At which biaxial strain in the (0001) plane does the volume per atom of Zn3CdHgS5 (R3m) come to 22.16 Å³, within 0.05 Å³? This is answered with r2SCAN in VASP. Values can be obtained at -1.6, -0.8, 0, +0.8 and +1.6 %, but not in between.

The search starts at +1.6 %. This gives 22.35 Å³. So far the value is too high. It is known that stretching a crystal usually gives it more volume. The search therefore moves to +0.8 %, which gives 22.13 Å³. The result is close enough to the target. The search took two runs. By interpolation between the runs, 22.16 Å³ itself would lie at about +0.909 %.